Here we have 8 crystals that contain platinum, and we want the one whose bulk modulus is 119.41 GPa, give or take 4.00 GPa. The bulk modulus of each candidate gets calculated with PET-MAD-S 1.6 in UPET, one after the other.

We can write down the volume per atom for each candidate, since earlier calculations already give it:

```
candidate,volume per atom (Å³)
PtSnSe4 (Imma),25.768
TaPtMo2 (P4_2/mmc),16.004
LaPtSb (P-6m2),25.527
Cu3Pt2 (R-3m),13.316
AuPt3Sn2Bi2 (P3m1),22.407
YPt2 (cubic Laves),18.570
Pt2SiPb (Pmc2_1),19.683
HfPtSi (half-Heusler),18.585
```

So for crystals that contain platinum, earlier results say the volume per atom and the bulk modulus mostly move in opposite directions. A larger volume per atom tends to mean a lower bulk modulus, and we pick on that basis.

First up is AuPt3Sn2Bi2, at 95.61 GPa. This undershoots. The search turns to Pt2SiPb, whose volume per atom is smaller at 19.683 Å³. The result is 117.36 GPa. So this is the crystal we were looking for.